# Which of the crystals that contain magnesium reaches the wanted band gap

We search 10 crystals that contain magnesium for a band gap of 1.267 eV within 0.090 eV, running WC in Elk 10.4.9 for one candidate after another. The crystal structures were relaxed beforehand with PBEsol.

The mean atomic mass is available for each candidate beforehand:

```
candidate,mean atomic mass (u)
MgSe (wurtzite),51.6
MgHgSe2 (R3m),95.7
Na2MgSe2 (P-4m2),45.6
MgZnCdS3 (P3m1),49.7
MgIn2Pb (P6_3/mmc),115.3
MgAl2C2 (P-3m1),20.5
MgTe (NiAs type),76.0
MgCdSe2 (P3m1),73.7
CaMg2As2 (P-3m1),47.7
KMgF3 (cubic perovskite),24.1
```

Previous results for crystals that contain magnesium show mean atomic mass and band gap moving in opposite directions in most cases, with a higher mean atomic mass usually paired with a smaller band gap. This guides the selection. The search begins with MgAl2C2, whose band gap is 1.681 eV. Above the target, so the search turns to a higher mean atomic mass. KMgF3, at 24.1 u, yields 7.197 eV. KMgF3 goes against the rule of thumb: its result is further from the target, so other factors besides the mean atomic mass matter. Since the value is too high, we choose MgHgSe2, whose mean atomic mass is higher at 95.7 u. The result is 0.185 eV. A straight line through the two latest results suggests a mean atomic mass of about 84.7 u. The next run is for MgTe, at 76.0 u, and gives 0.871 eV. From a linear estimate, the target lies at a mean atomic mass of about 64.6 u. Among the candidates left, MgCdSe2 is closest with 73.7 u, giving 1.262 eV. It is the crystal that was looked for, found after five runs.